The question here is which share of Cd replaced by Hg brings the mean nearest-neighbour distance of CdO (rock salt) to 2.415 Å, within 0.004 Å. We answer it with PBEsol calculations in the unnamed plane-wave code. Runs are possible at 0, 25, 50, 75 and 100 %, and at no other settings.

A first calculation at 50 % yields 2.377 Å.
Since the result falls short and one run says nothing about the direction, we try 75 %, which gives 2.401 Å.
A linear estimate from the last two runs points to about 90 %. The nearest setting we can use is 100 %, and it gives 2.417 Å.
This meets the target of 2.415 Å within the tolerance, so no further runs are needed. In all, the search took three runs.

The following table gathers the runs from start to finish, in the order they were made.

```
share replaced (%)  mean nearest-neighbour distance (Å)
50                                                2.377
75                                                2.401
100                                               2.417
```